For GeSn (Pmma), the share of Sn replaced by Si is sought at which the mean nearest-neighbour distance comes to 2.511 Å (within 0.010 Å). Calculations with LDA in CP2K were used for this. Calculations can be carried out at 0, 25, 50, 75 and 100 % only.

The first run, at 75 %, gives 2.385 Å. This is too low, and from one run the direction to go is not known, so a second run is made at 25 %. It gives 2.483 Å. A straight line through the last two runs reaches the target at about 11 %. The nearest available setting is 0 %, which gives 2.554 Å. Between the adjacent settings 0 % and 25 %, the result passes through the target of 2.511 Å, but both values miss it by more than the tolerance. The best available setting is therefore 25 %, with 2.483 Å. A linear estimate puts the crossing at about 15 %.

For reference, the complete set of runs is given below, in the order in which they were performed.

| share replaced (%) | mean nearest-neighbour distance (Å) |
|---|---|
| 75 | 2.385 |
| 25 | 2.483 |
| 0 | 2.554 |